## CaI2 (Pnnm): the strain along [010] under uniaxial stress needed for a target volume per atom

The aim is the strain along [010] under uniaxial stress at which the volume per atom of CaI2 (Pnnm) comes to 41.621 Å³, within 0.010 Å³. The runs use PET-MAD-S 1.6 in UPET. No setting other than -0.8, 0, +0.8 and +1.6 % can be run.

Run one, at 0 %: 41.454 Å³.

It is known that stretching a crystal usually gives it more volume. The value so far is too low, so the search continues with +1.6 %, which yields 41.627 Å³.

The value falls within the tolerance, and no further runs are needed.